**Tuning the volume per atom of Ir2SiGe (Pmn2_1) through the strain along [100] under uniaxial stress**

In this exercise we ask at which strain along [100] under uniaxial stress the volume per atom of Ir2SiGe (Pmn2_1) reaches 14.698 Å³, within 0.007 Å³. We answer the question with PBEsol calculations in GPAW. Only -3, -2, -1 and 0 % are available as settings for the runs, and any answer must be chosen from among them.

We begin with a run at -2 %, which gives 14.609 Å³.
Since the value is too low and stretching a crystal usually gives it more volume, there is no need to test settings on the other side. The next run, at 0 %, produces 14.697 Å³.
This lies within the tolerance of the target, so the search ends here.